Among 11 crystals of space group I4_1/amd that contain oxygen, one with a volume per atom of 7.727 Å³ to within 0.200 Å³ is sought. Candidates are calculated one after another, using PBEsol in Quantum ESPRESSO. The mean atomic mass of each candidate is already known and is listed below.

| candidate | mean atomic mass (u) |
|---|---|
| ZnCr2O4 | 33.34 |
| AuO2 | 76.32 |
| ZrTiO4 | 33.85 |
| ZnCu2O4 | 36.64 |
| BiO2 | 80.33 |
| IrO2 | 74.74 |
| ZnAu2O4 | 74.76 |
| LiAlO2 | 16.48 |
| HfSiO4 | 45.10 |
| ZrSnO4 | 45.66 |
| CrCdO4 | 38.07 |

The selection relies on a trend seen in earlier results for crystals of space group I4_1/amd that contain oxygen: a higher mean atomic mass mostly accompanies a larger volume per atom. Starting with IrO2, the calculated volume per atom is 12.051 Å³. With the value too high, the next choice is ZnCu2O4, whose mean atomic mass of 36.64 u is lower. The calculation gives 10.803 Å³. Since the value exceeds the target, the search moves to a lower mean atomic mass and takes LiAlO2 (16.48 u). Its result is 7.823 Å³. With this result the target of 7.727 Å³ is met within the tolerance, and the search among the crystals ends here.